# Finding a crystal with the required density among crystals that contain phosphorus

The density is to be 5.0 g/cm³, within 0.2 g/cm³, for one of 9 crystals that contain phosphorus. Candidates are calculated singly with AM05, using VASP.

For every candidate the mean atomic mass is known in advance:

| candidate | mean atomic mass (u) |
|---|---|
| Al10Sb3As2P5 (Pm) | 46.99 |
| AlGaPN (Pmm2) | 35.42 |
| InP (wurtzite) | 72.90 |
| Al3P2N (Imm2) | 26.15 |
| Ga2In4As3P3 (P3m1) | 76.37 |
| Ga3InSb2AsP (Cm) | 84.18 |
| NbAlPC (P3m1) | 40.72 |
| TaNb2WP4 (Amm2) | 84.31 |
| TaNbP4 (Cm) | 66.29 |

Earlier results for crystals that contain phosphorus show that those with a higher mean atomic mass mostly have a higher density. This guides the choice.

We begin with Al3P2N, which gives 2.6 g/cm³. Below target, so the next candidate has a higher mean atomic mass. This is Al10Sb3As2P5, at 46.99 u, giving 3.3 g/cm³. Since the value falls short of the target, we choose a higher mean atomic mass: InP (72.90 u), which gives 4.7 g/cm³. A straight line through the last two results puts the target at a mean atomic mass of about 78.45 u. Of those left, Ga2In4As3P3 is nearest (76.37 u) and gives 5.1 g/cm³. Result: Ga2In4As3P3 gives 5.1 g/cm³, which meets the target. Four runs were needed in all.